It is asked which of 10 films that contain aluminium has a minimum direct gap of 1.5 eV, within 0.1 eV. The minimum direct gap is calculated with PBEsol in VASP 6.6.1 for one candidate at a time. For each candidate, the mean nearest-neighbour distance has already been calculated. The values are given below.

| candidate | crystal structure | film | mean nearest-neighbour distance (Å) |
|---|---|---|---|
| AlGaCu2O4(10-10) | P-3m1 | 10.1 Å | 1.86 |
| GaAlN2(100) | Pmn2_1 | 6.3 Å | 1.84 |
| AlGaIn3P5(010) | Imm2 | 6.0 Å | 2.43 |
| AlGaAsN(11-20) | P3m1 | 7.1 Å | 2.00 |
| Al3P2N(11-20) | P3m1 | 3.6 Å | 2.07 |
| AlIn5As6(010) | Cm | 12.7 Å | 2.56 |
| Sc4AlInN6(010) | C2/m | 9.4 Å | 2.07 |
| Al3Ga2AsP4(11-20) | R3m | 7.8 Å | 2.34 |
| Al3Ga3Sb2As3P(010) | Cm | 12.3 Å | 2.44 |
| Sc2AlGa3N6(10-10) | P31m | 9.9 Å | 1.92 |

Among films that contain aluminium, earlier results indicate that the minimum direct gap is mostly smaller where the mean nearest-neighbour distance is larger. The candidates are selected with this in mind.

For the first candidate, Al3Ga3Sb2As3P(010), the calculation gives 1.0 eV. The value is too low. The next candidate is therefore Al3P2N(11-20), whose mean nearest-neighbour distance is smaller, at 2.07 Å, and for which 1.8 eV is obtained. To lower the result, a crystal with a larger mean nearest-neighbour distance is required, and Al3Ga2AsP4(11-20), with 2.34 Å, is selected. It gives 1.4 eV. For Al3Ga2AsP4(11-20), a value of 1.4 eV is found, which lies within the tolerance, and the search ends after three runs.